Worked exercise: using PBE+D3(BJ) in VASP, determine the share of Se replaced by S for which the formation energy of GeSnSe4 (P2/m) equals −0.4156 eV/atom to within 0.0090 eV/atom. It should be borne in mind that the computations are limited to 0, 25, 50, 75 and 100 %.

Starting at 0 %, the result is −0.2423 eV/atom. The opening run, at an extreme setting, gave too high a value. That leaves settings on a single side. Next is 25 %, with a result of −0.2744 eV/atom. The direction was correct but the distance too small, so 75 % comes next, giving −0.3681 eV/atom. The last step went the right way but not far enough, so we go further, to 100 %. This gives −0.4158 eV/atom. This is within the tolerance, so the search stops here. If we interpolate between the calculated points, exactly −0.4156 eV/atom corresponds to about 99.9 %.